# Identifying a crystal of specified formation energy among crystals of space group I4/mcm that contain tellurium

The question addressed is which of 11 crystals of space group I4/mcm that contain tellurium reaches a formation energy of −0.6404 eV/atom, within 0.0400 eV/atom. The formation energy is obtained candidate by candidate from PET-MAD-S 1.6 calculations in UPET 0.3.1. Earlier calculations provide the volume per atom for every candidate, as given in the following table.

```
candidate,volume per atom (Å³)
AlAuTe2,25.831
RbInTe2,37.154
ZnPbTe2,28.751
NaGaTe2,28.979
GaInTe2,30.830
AlInTe2,31.446
GaHgTe2,28.639
KAlTe2,32.475
GaCuTe2,24.116
GaAgTe2,26.514
InTe,33.160
```

Among crystals of space group I4/mcm that contain tellurium, a larger volume per atom has in earlier results mostly gone with a lower formation energy, and the selection is guided accordingly.

1. For NaGaTe2, the first candidate, the formation energy comes out as −0.7378 eV/atom.
2. Since the result is too low, the search moves to a smaller volume per atom. The candidate GaHgTe2, whose volume per atom is 28.639 Å³, gives −0.1681 eV/atom.
3. Since the result is too high, the search moves to a larger volume per atom. The candidate ZnPbTe2, whose volume per atom is 28.751 Å³, gives −0.3889 eV/atom.

On the basis of the results so far and the rule that guided the search, the wanted crystal should have a volume per atom between 28.751 Å³ and 28.979 Å³. None of the remaining untried candidates lies in that range, so the search ends here without a match. The closest result was that of NaGaTe2, with −0.7378 eV/atom.